We seek the strain along [010] under uniaxial stress that brings the volume per atom of WMoO6 (Amm2) to 14.167 Å³. The tolerance is 0.010 Å³. Calculations use r2SCAN in VASP 6.6.1. Calculations are available only at -1.5, 0, +1.5 and +3 %.

We start at +3 %. This gives 14.251 Å³.

The value so far is too high. Since stretching a crystal usually gives it more volume, the next run uses +1.5 %. It gives 14.167 Å³. This is within the tolerance of the target, so the search stops.